The aim is to find, among 11 crystals that contain indium, one with a minimum optical phonon frequency of 40.2 cm⁻¹ within 4.0 cm⁻¹. Candidates are calculated one after the other with SevenNet-l3i5 in SevenNet.

Values of the bulk modulus for all candidates were available from earlier calculations and are collected below.

| candidate | bulk modulus (GPa) |
|---|---|
| GaInBiP (Cm) | 46.24 |
| Ga4In4As3P5 (Cm) | 59.02 |
| Zr10AlIn6Sn (P-31m) | 96.44 |
| NaMn2InS4 (I-42m) | 47.26 |
| GaInN2 (P-4m2) | 147.21 |
| La2ScInO6 (C2/m) | 141.65 |
| InFeO3 (R3c) | 163.96 |
| Al3Ga2InSb6 (Cm) | 37.61 |
| Sc3In2N5 (C2/m) | 181.04 |
| AlGaInP3 (Imm2) | 66.98 |
| AlInO3 (R32) | 189.19 |

Among crystals that contain indium, a higher bulk modulus has mostly gone with a higher minimum optical phonon frequency in earlier results, and the search uses this as a guide.

The search begins with AlGaInP3. Its minimum optical phonon frequency is 81.6 cm⁻¹. Being above the target, this calls for a lower bulk modulus. Al3Ga2InSb6, at 37.61 GPa, gives 41.1 cm⁻¹. Al3Ga2InSb6 meets the target with 41.1 cm⁻¹, after two runs.